Target: Debye temperature = 215.59 K ± 30.00 K. Candidates: 14 crystals of three elements. Method: PET-MAD-S 1.6 in UPET 0.3.1, one candidate per run. For every candidate the mean atomic mass is available in advance:

| candidate | structure | mean atomic mass (u) |
|---|---|---|
| Ta2AlC | R-3m | 100.22 |
| ScIn3N4 | Pm-3m | 55.68 |
| In5Sb4As | I-4m2 | 113.61 |
| ReMoO6 | P4mm | 47.27 |
| Sc3In2N5 | R-3m | 43.45 |
| Si4GeC5 | I-4m2 | 24.50 |
| Li3Os4Si3 | C2/m | 86.60 |
| TaRuP2 | Pmm2 | 85.99 |
| Al3As2P | Imm2 | 43.63 |
| Cs2WCl6 | Fm-3m | 73.60 |
| YMgAg | P-62m | 73.69 |
| Cr2CO | P-6m2 | 33.00 |
| TaNb3C4 | Pm-3m | 63.46 |
| Hf3TaC4 | Pm-3m | 95.56 |

The choice is guided by earlier results for crystals of three elements, in which a higher mean atomic mass was mostly accompanied by a lower Debye temperature.

The first run, on Si4GeC5, yields 996.48 K. Since the value lies above the target, In5Sb4As is chosen for its higher mean atomic mass of 113.61 u. It yields 204.70 K. With this result the crystal matches the target of 215.59 K within the tolerance, and the search stops.